Among 8 crystals of space group I4_1/a, which one has a lattice parameter a of 5.6175 Å (within 0.0300 Å)? We compute candidates singly with HSE06 in VASP 6.6.1. We start from the known mean atomic mass of all candidates:

```
candidate  mean atomic mass (u)
BaMoO4                       50
ZrHfO4                       56
VInO4                        38
ZrGeO4                       38
SrWO4                        56
HfSnO4                       60
CaWS4                        59
CdWS4                        71
```

Among crystals of space group I4_1/a, a higher mean atomic mass mostly goes with a larger lattice parameter a, according to earlier results. This guides our choice of candidates.

1. We start with CaWS4, which gives 6.1932 Å.
2. The result exceeds the target. Next comes BaMoO4, whose mean atomic mass is lower at 50 u, and it yields 5.6222 Å.

BaMoO4 meets the target with 5.6222 Å, after two runs.